Goal: a strain normal to the plane of 2.300 % for TiWO5 (Amm2), within 0.200 %, by adjusting the biaxial strain in the (001) plane. All runs use vdW-DF-C09 in SIESTA 5.4.2. The available settings are -2.4, -1.2, +1.2 and +2.4 %. I cannot run the calculation at any other value.

At -1.2 %, the first calculation yields 0.836 %. So far the result has been too low. A crystal that is stretched in a plane usually gets thinner across it, which is why I chose -2.4 % for the next run. The result was 2.186 %. This result is close enough to the target of 2.300 %, and I end the search after two runs.